Calculations with PBE+D4 in VASP 6.6.1 are used to find which of 9 crystals that contain gallium has a band gap of 0.9 eV. Candidates are taken one by one, and a deviation of up to 0.1 eV is accepted. The structures were relaxed with a different method, PBE+D3(BJ), before these calculations. The table below gives the mean atomic mass of each candidate, known in advance.

| candidate | structure | mean atomic mass (u) |
|---|---|---|
| Ga2TeSe | R3m | 87 |
| Ga3InSe4 | P3m1 | 80 |
| Ga6In6TeSe9S2 | P31m | 84 |
| GaTe | P6_3/mmc | 99 |
| AlGa3Te2Se2 | Cm | 81 |
| Al2Ga4Tl6Se9S3 | Cm | 99 |
| GaS | R3m | 51 |
| AlGaTeSe | Pm | 76 |
| Ga2Tl2Se3S | P3m1 | 102 |

For crystals that contain gallium, earlier results show that the band gap is mostly smaller where the mean atomic mass is higher. This helps in choosing which candidate to try.

The search starts with Ga2Tl2Se3S, which gives 0.0 eV. The value lies below the target, so the next candidate needs a lower mean atomic mass. AlGaTeSe, with 76 u, gives 0.6 eV. Since the value is too low, GaS is chosen next for its lower mean atomic mass, 51 u. It gives 1.5 eV. The search ends without a match. Based on the results so far and the rule that guided the search, the wanted crystal should have a mean atomic mass between 51 u and 76 u. None of the untried candidates falls in that range. The closest result was that of AlGaTeSe, at 0.6 eV.